# Identification of a crystal with a target mean nearest-neighbour distance among crystals of space group Pnma

Calculations with MACE-MPA-0 in MACE are used to search 11 crystals of space group Pnma for one with a mean nearest-neighbour distance of 1.43 Å, within 0.03 Å. Only one candidate is calculated at a time.

The following table gives the known mean atomic mass of every candidate.

\begin{tabular}{lr}
\hline
candidate & mean atomic mass (u) \\
\hline
MoSiGe & 65.6 \\
SnS & 75.4 \\
BaCeO3 & 65.1 \\
CoReP & 92.0 \\
CuSbSe2 & 85.8 \\
HfSi & 103.3 \\
ScHO2 & 19.5 \\
Co2Ge & 63.5 \\
Ba2CdS3 & 80.5 \\
NiB & 34.8 \\
GdScO3 & 50.0 \\
\hline
\end{tabular}

Among crystals of space group Pnma, a higher mean atomic mass has mostly been found to go with a larger mean nearest-neighbour distance. The choice of candidates is guided accordingly.

HfSi is calculated first. The result is 2.56 Å. This is too high, so a crystal with a lower mean atomic mass is taken next: NiB, whose mean atomic mass is 34.8 u. It gives 1.93 Å. As the result is too high, ScHO2 is taken next, its mean atomic mass of 19.5 u being lower. The calculation gives 1.45 Å. The crystal sought has thus been found, after three runs.